# Determination of the share of K replaced by Rb at which K2SnI6 (P2_1/c) attains a specified formation energy

Which share of K replaced by Rb gives K2SnI6 (P2_1/c) a formation energy of −1.0322 eV/atom, to a tolerance of 0.0010 eV/atom? Runs with MACE-MPA-0 in MACE settle the question. Results can be obtained at 0, 25, 50, 75 and 100 % and at no other setting.

At 75 %, the starting point, the result is −1.0377 eV/atom. The result lies below the target. To learn which way to go, a second calculation is made at 25 %, giving −1.0264 eV/atom. A straight line through the last two runs reaches the target at about 51 %. The nearest available setting, 50 %, gives −1.0319 eV/atom. The setting 50 % gives −1.0319 eV/atom, which meets the target. In all, three runs were needed.